# The strain along [1-100] under uniaxial stress at which WS2 (P6_3/mmc) reaches a chosen volume per atom

At which strain along [1-100] under uniaxial stress does WS2 (P6_3/mmc) have a volume per atom of 18.197 Å³, within 0.020 Å³? To find out, we run r2SCAN+D3(BJ) calculations in VASP 6.6.1 at several settings. Calculations are available only at -1, 0, +1 and +2 %, so the answer has to be chosen from among these settings.

We begin at 0 % and obtain 17.965 Å³. As the value we have is too low, we use the fact that stretching a crystal usually gives it more volume to decide where to go next. This points to +1 %, for which the calculation gives 18.081 Å³.

A straight line through the last two runs reaches the target at about +2.0 %. The nearest available setting is +2 %, which gives 18.193 Å³. With this result inside the tolerance, the search is finished.

The following table gathers the runs from the steps above, kept in the sequence in which they were made.

| strain (%) | volume per atom (Å³) |
|---|---|
| 0 | 17.965 |
| 1 | 18.081 |
| 2 | 18.193 |